# Searching among crystals of space group P6/mmm for a given elastic constant C11

Our task is to find, among 12 crystals of space group P6/mmm, a crystal whose elastic constant C11 equals 675 GPa within 20 GPa. Calculations with PBEsol in the unnamed code are carried out for one candidate at a time. Earlier work has established the mean nearest-neighbour distance of all candidates. The values are as follows.

```
candidate  mean nearest-neighbour distance (Å)
ZrNbB4                                   2.028
CaPt6B2                                  2.229
TiB2                                     1.948
TaCu2                                    2.488
ScNbB4                                   2.007
LaCu2                                    2.678
TiNbB4                                   1.975
ThLaRu6B4                                2.333
Ti4Al3                                   2.555
SrPt6B2                                  2.240
ThRu3B2                                  2.337
HfNbB4                                   2.018
```

The choice is guided by a tendency seen in earlier results for crystals of space group P6/mmm: a larger mean nearest-neighbour distance mostly goes with a lower elastic constant C11.

1. Starting with TaCu2, we obtain 349 GPa.
2. Too low a value calls for a smaller mean nearest-neighbour distance. The next candidate is ZrNbB4, at 2.028 Å, and it yields 601 GPa.
3. The value lies below the target, which points to a crystal with a smaller mean nearest-neighbour distance. For TiNbB4, with 1.975 Å, the result is 660 GPa.

This meets the requirement, and the search is complete after three runs.